Finding the share of Zn replaced by Mg that gives ZnAlSbTe (R3m) the wanted density

The aim here is to find the share of Zn replaced by Mg at which ZnAlSbTe (R3m) has a density of 4.818 g/cm³, within 0.040 g/cm³. The calculations use WC in SIESTA. We only have calculations at 0, 33.3, 66.7 and 100 %, so those are the settings to choose from.

We start at 33.3 %, which gives 4.519 g/cm³. That is too low, and one run doesn't show which way to go, so a second run follows at 66.7 %. It gives 4.219 g/cm³. A straight line through the last two runs reaches the target at about 0 %. The nearest available setting is 0 %, which gives 4.829 g/cm³. That counts as a match for the target, and the search ends here after three runs.